Target: a density of 9.01 g/cm³ (tolerance 0.10 g/cm³) among 12 crystals that contain tungsten. I run LDA in SIESTA 5.4.2 on one candidate after another. Known mean atomic mass of each candidate:

| candidate | mean atomic mass (u) |
|---|---|
| NbW3 (Cu3Au type) | 161 |
| W4SeS7 (Pm) | 87 |
| TaW2MoSi8 (P2/m) | 72 |
| WMoS4 (Pmn2_1) | 68 |
| WMoTe2Se2 (P3m1) | 115 |
| WSeS (P3m1) | 98 |
| TiWSi2 (Pmn2_1) | 72 |
| TaVWMoO11 (R3m) | 46 |
| Ta2WMoSi8 (Cmm2) | 72 |
| Al5CuWMo (P4/mmm) | 60 |
| TaWSe2S2 (C2/m) | 98 |
| WGeO5 (I4mm) | 48 |

I go by a trend from earlier results for crystals that contain tungsten: the ones with a higher mean atomic mass mostly also have a higher density.

I start with TiWSi2: 8.53 g/cm³. That is below the target. I move to a higher mean atomic mass and take WSeS (98 u), which gives 9.01 g/cm³. It matches 9.01 g/cm³ within the tolerance, so this is the crystal I wanted.